Reaching a set mean nearest-neighbour distance in MgO (rock salt) by varying the thickness of a film with (110) faces

Goal: find the thickness of a film with (110) faces at which MgO (rock salt) has a mean nearest-neighbour distance of 2.0803 Å (±0.0040 Å). All runs used SevenNet-0 in SevenNet 0.13.0. Runs are only available at 6, 10.4, 14.9 and 19.3 Å.

Starting at 10.4 Å: 2.0676 Å.

Too low, but one run can't show which way to move. A second run at 19.3 Å: 2.0894 Å.

The target lies between the results at 10.4 Å and 19.3 Å, so next is 14.9 Å: 2.0802 Å.

That meets the target of 2.0803 Å within the tolerance, so no further runs are needed.

Every run above is in the table below, in the order it was made.

```
thickness (Å)  mean nearest-neighbour distance (Å)
10.4                                        2.0676
19.3                                        2.0894
14.9                                        2.0802
```